**Matching a target effective electron mass among crystals that contain phosphorus**

Candidates from a set of 9 crystals that contain phosphorus are calculated one at a time with PBEsol in PySCF, until one shows an effective electron mass of 0.28 mₑ within 0.01 mₑ. All crystal structures are relaxed beforehand with r2SCAN.

The table below lists the band gap of each candidate from earlier calculations.

```
candidate     structure  band gap (eV)
GaB2PN2            P3m1          0.695
AlGeP              P3m1          0.603
Al2BAsP2          I-4m2          0.612
TaRuP      half-Heusler          0.524
InB2PN2            P3m1          0.339
Ba2TlPCl2         P-6m2          0.642
B3AsP2             P3m1          0.988
CsZnP             P-6m2          0.618
B3P2N              P3m1          0.790
```

For crystals that contain phosphorus, earlier results link a larger band gap to a larger effective electron mass in most cases, which directs the search.

For InB2PN2, the first candidate, we obtain an effective electron mass of 0.20 mₑ.

To bring the value up, we select TaRuP, whose band gap of 0.524 eV is larger, and obtain 0.29 mₑ.

The result identifies this crystal as the one sought.